How a crystal with a target Debye temperature is picked out from crystals of two elements

The question is which of 11 crystals of two elements has a Debye temperature of 525.9 K, within 10.0 K. It is answered by calculating the Debye temperature of the candidates one by one, with r2SCAN in the unnamed plane-wave code.

The table below gives the mean nearest-neighbour distance for each candidate, as obtained in earlier calculations.

```
candidate   structure  mean nearest-neighbour distance (Å)
AlNi3      Cu3Au type                                 2.49
CrPt4            I4/m                                 2.76
WPb2           P6_422                                 2.97
TiN         rock salt                                 2.12
Ni4W             I4/m                                 2.51
PtPb        NiAs type                                 2.80
YMg             P-6m2                                 3.33
Fe3O4           Fd-3m                                 1.96
Sc2Ge        P6_3/mmc                                 2.83
LaIn        CsCl type                                 3.43
Ga2S3            R-3c                                 2.39
```

The choice of candidates can be guided by earlier results for crystals of two elements. In those, the Debye temperature was mostly lower when the mean nearest-neighbour distance was larger.

1. To begin with, the Debye temperature of PtPb is calculated. It is 180.3 K.
2. The result lies below the target. For this reason Fe3O4 is taken next, as its mean nearest-neighbour distance is smaller (1.96 Å). A value of 527.3 K is obtained.

With this crystal the target is reached, so no further candidates need to be calculated.